Which of the crystals that contain tantalum has the wanted mean nearest-neighbour distance

The question is which of 12 crystals that contain tantalum has a mean nearest-neighbour distance of 2.550 Å, within 0.020 Å. We calculate the mean nearest-neighbour distance with PBEsol in the unnamed plane-wave code, one candidate at a time. The table gives the mean atomic mass for each candidate, which we have already.

```
candidate,structure,mean atomic mass (u)
TaNbO5,Cmmm,50.6
Sc2TaNbRu4,P4/mmm,96.0
Ti2Ta3V2C7,R-3m,58.9
Ca2ScTaO6,Fm-3m,40.2
Ta3W,P4/mmm,181.7
Ta2Ni,I4/mcm,140.2
Hf3TaN4,P4/mmm,96.6
TaW2SiGe5,Cm,104.4
Sr3Ta2NbO9,P-3m1,57.4
Ta2S5,Cmmm,74.6
Ta2Se5,Cmmm,108.1
HfTa7C5,R3m,115.8
```

We can lean on what is known for crystals that contain tantalum. There, those with a higher mean atomic mass have mostly shown a larger mean nearest-neighbour distance, and this guides the choice. First we calculate Ta3W. The result is 2.808 Å. The result is above the target, so we pick a crystal with a lower mean atomic mass, namely Ta2Ni at 140.2 u, and get 2.543 Å. So this crystal is the match, and the search ends after two runs.